Looking for the right maximum gap near the Fermi level among vanadium-doped crystals

The search here runs through 13 vanadium-doped crystals, looking for a maximum gap near the Fermi level of 1.22 eV within 0.10 eV. Each candidate is calculated in turn with PBEsol, using VASP. Each candidate's distance to the site's neighbours has been calculated before, and the values are listed below.

```
candidate,crystal structure,defect,mean distance to neighbours (Å)
CsRbSCl6,F-43m,"V-doped, cell of 36 atoms",2.30
SrTiO3,cubic perovskite,"V-doped, cell of 40 atoms",1.91
ZrHfTi2O8,Imm2,"V-doped, cell of 36 atoms",1.95
BPO4,I-4,"V-doped, cell of 30 atoms",1.70
BaZrB2O6,R-3,"V-doped, cell of 40 atoms",1.93
MgCdSn2O6,R3,"V-doped, cell of 40 atoms",1.96
ZrTiPb2O6,I4mm,"V-doped, cell of 40 atoms",2.00
MgZnW2O8,P2,"V-doped, cell of 24 atoms",1.92
Rb2MoO4,C2/m,"V-doped, cell of 28 atoms",1.72
MoN2,P6_3/mmc,"V-doped, cell of 24 atoms",2.04
CaCdMo2O8,I-4,"V-doped, cell of 24 atoms",1.73
Zr2HfTiO8,P-42m,"V-doped, cell of 24 atoms",2.16
ZnSnO3,R3c,"V-doped, cell of 40 atoms",1.96
```

For vanadium-doped crystals, earlier calculations suggest that the maximum gap near the Fermi level is mostly smaller when the distance to the site's neighbours is larger. The choice of candidates follows that trend.

Starting with V-doped ZrHfTi2O8, the calculation gives 1.59 eV. Too high, then. Next is V-doped MoN2, whose distance to the site's neighbours of 2.04 Å is larger, and it yields 0.88 eV. A straight line through the last two results puts the target at a distance to the site's neighbours of about 2.00 Å. Of the candidates left, V-doped ZrTiPb2O6 comes nearest (2.00 Å), and it gives 1.23 eV. This crystal fits, and the search ends here.